To find the thickness of a film with (10-10) faces that gives ScAuGe (P6_3mc) a density of states near the Fermi level of 1.063 states/eV per atom (within 0.030 states/eV per atom), I ran VASP 6.6.1 with r2SCAN at several settings. The structures were relaxed first, with PBEsol. These calculations used them as they were. Keep in mind that the settings are limited to 3.7, 7.5, 11.2 and 14.9 Å.

I started at 11.2 Å. That gave 0.459 states/eV per atom. That was below the target, and one run can't show the direction. A second run at 7.5 Å gave 0.580 states/eV per atom. The last step moved toward the target without reaching it. A run further along, at 3.7 Å, gave 1.058 states/eV per atom. This lies within the tolerance of the target. The search took three runs.